Using CP2K and PBE, we sought the pressure at which the mean nearest-neighbour distance of Na2MgC2O6 (R-3) comes to 1.5419 Å, with a tolerance of 0.0010 Å. Runs are available only at 0, 2.5, 5 and 7.5 GPa.

The first run, at 5 GPa, gives 1.5489 Å. So far the result is too high, and pressure usually brings the atoms closer together. The search therefore moves to 7.5 GPa, with 1.5413 Å. The result is within tolerance, which ends the search after two runs.